I am searching for the pressure that brings the density of Sr2TiSnO6 (P4/mmm) to 5.76 g/cm³, within 0.01 g/cm³. Each run is a PBEsol calculation in VASP 6.6.1. The settings open to me are 0, 2.5, 5 and 7.5 GPa, and nothing else.

Starting at 5 GPa, I get 5.92 g/cm³. The current value is too high, and pressure raises the density. That points me to 0 GPa, which came out at 5.76 g/cm³. This is within tolerance, so the search ends after two runs.